The task is to find which of 11 crystals of three elements has an elastic constant C13 of 32.88 GPa, within 1.00 GPa. The elastic constant C13 is calculated for one candidate at a time, with Stillinger-Weber in LAMMPS.

For each candidate, the volume per atom is already known from previous calculations. The table collects these values.

```
candidate	volume per atom (Å³)
Zn2Cd3Te5 (R3m)	31.573
Cd7Se3S4 (R3m)	26.027
Zn4Te3Se (P3m1)	26.922
CdHg2S3 (I-4m2)	25.032
Zn3TeS2 (R3)	22.921
Zn5Cd2Te7 (R3m)	29.881
Hg5SeS4 (I-4m2)	25.696
Hg2TeSe (R3m)	30.837
Zn7Se3S4 (R3m)	21.133
CdHgS2 (P6_3mc)	24.984
Cd2Hg5Se7 (R3m)	28.014
```

Among crystals of three elements, a larger volume per atom mostly goes with a lower elastic constant C13. The search uses this to pick candidates.

The first run is for Zn2Cd3Te5. It gives 30.08 GPa.

The value is below the target. The next candidate should have a smaller volume per atom. Hg2TeSe has 30.837 Å³, and it gives 33.34 GPa.

The tolerance is met. The search ends after two runs.